Target density of GaN (rock salt): determination of the strain along [111] under uniaxial stress

At which strain along [111] under uniaxial stress does the density of GaN (rock salt) reach 7.43 g/cm³, within 0.01 g/cm³? Calculations with r2SCAN in VASP 6.6.1 answer this. Settings other than -0.8, 0, +0.8 and +1.6 % are not available.

Starting at 0 % gives 7.39 g/cm³.

Because stretching a crystal usually lowers its density, a value that is too low calls for a move to -0.8 %. That setting gives 7.43 g/cm³. The result is within the tolerance, so the search stops here, after two runs.